At which biaxial strain in the (001) plane does the minimum direct gap of Si (diamond) reach 2.362 eV, within 0.006 eV? We answer this with AM05 calculations in SIESTA. Runs can be performed at -2.4, -1.6, -0.8 and 0 %, but not at any intermediate setting.

We start at 0 %, which gives 2.492 eV. Starting from an extreme setting, the first result came out too high. This leaves the settings on one side only, and the next run, with -1.6 %, yields 2.407 eV. The last two runs suggest, on a straight line, a setting of about -2.45 %. We use -2.4 % and get 2.365 eV. This lies within the tolerance, which completes the search.